Looking through crystals that contain germanium for the right elastic constant C12

Here is how I searched 10 crystals that contain germanium for an elastic constant C12 of 44 GPa, to within 2 GPa. Each candidate was calculated separately with PBE+D3(BJ) in VASP.

I already had the formation energy of every candidate from previous calculations, listed below.

| candidate | structure | formation energy (eV/atom) |
|---|---|---|
| ZnGeBr6 | R3 | −0.8090 |
| GeSeS | P-3m1 | −0.2351 |
| SiGeS4 | P-4m2 | −0.5433 |
| GeSeS | P6_3mc | −0.2268 |
| GeSe2 | CdI2 type | −0.1519 |
| GeSnSe4 | P-3m1 | −0.2399 |
| LaYGeI2 | R3m | −1.4480 |
| GeSn3Se4S4 | P3m1 | −0.3701 |
| CdGeCl6 | R3 | −0.9876 |
| GeS2 | I-42d | −0.4202 |

The choice was guided by earlier results on crystals that contain germanium: those with a higher formation energy mostly also have a higher elastic constant C12.

I started with ZnGeBr6, whose elastic constant C12 came out at 18 GPa. As the last result was too low, the search moved to a higher formation energy and took GeSeS (P-3m1) (−0.2351 eV/atom), giving 49 GPa. From a linear estimate based on the last two results, the target should be near a formation energy of −0.3277 eV/atom. The closest remaining candidate is GeSn3Se4S4, at −0.3701 eV/atom, which gave 33 GPa. Joining the last two results with a straight line, I expected the target at a formation energy of roughly −0.2773 eV/atom. So I took GeSnSe4 (−0.2399 eV/atom) and got 35 GPa. In short, the search is over and nothing matched. The rule behind the search, together with what I have seen so far, puts the wanted formation energy between −0.2399 eV/atom and −0.2351 eV/atom. Not one of the candidates left to try lies between those values. Across four runs, the closest I came was GeSeS (P-3m1), at 49 GPa.